The task is to find, among 15 crystals of space group Imm2, a crystal whose density is 3.0 g/cm³ within 0.2 g/cm³. Calculations with rev-vdW-DF2 in VASP treat one candidate after another. Each candidate's mean atomic mass is already available, as listed here.

```
candidate    mean atomic mass (u)
Hf3WTe8                     145.0
B2SbN                        39.3
AlGa2N3                      34.7
AlGaB2P4                     30.3
AlPd3Pb2Cl2                 103.9
AlB3AsN3                     22.0
TaW3S8                       82.4
Ge3Sn                        84.1
TaW3Se8                     113.7
Ta3NbSe8                    105.6
VReMo2S8                     57.1
W3MoTe8                     139.0
W3MoS8                       75.3
ZrMo3S8                      53.0
TaNb3S8                      59.7
```

The choice of candidate follows a pattern seen earlier for crystals of space group Imm2. Where the mean atomic mass is higher, the density is mostly higher as well. The calculation for Ta3NbSe8, the first candidate, gives 7.9 g/cm³. This is too high, so a crystal with a lower mean atomic mass is next: AlB3AsN3, with 22.0 u. It gives 3.1 g/cm³. This result lies within the tolerance, which identifies the crystal being searched for.